### The volume per atom of PtS (P4_2/mmc) as a function of biaxial strain in the plane normal to [001]

This brief looks for the biaxial strain in the plane normal to [001] at which PtS (P4_2/mmc) has a volume per atom of 18.78 Å³, to within 0.03 Å³. The calculations use PBEsol and are run with the unnamed code. For reference, the available settings are 0, +0.6, +1.8, +2.4 and +3 %, and no others.

The first run, at 0 %, gives 18.32 Å³. The value so far is too low. Since stretching a crystal usually gives it more volume, the next run moves to +1.8 %, which gives 18.70 Å³. A linear estimate from the last two runs puts the target near +2.18 %. The closest setting that can be used is +2.4 %, and it gives 18.83 Å³. Between +1.8 % and +2.4 %, two adjacent settings, the result passes the target of 18.78 Å³ without landing within the tolerance. The nearer one is +2.4 %, which gives 18.83 Å³. A linear estimate places the target at about +2.17 %.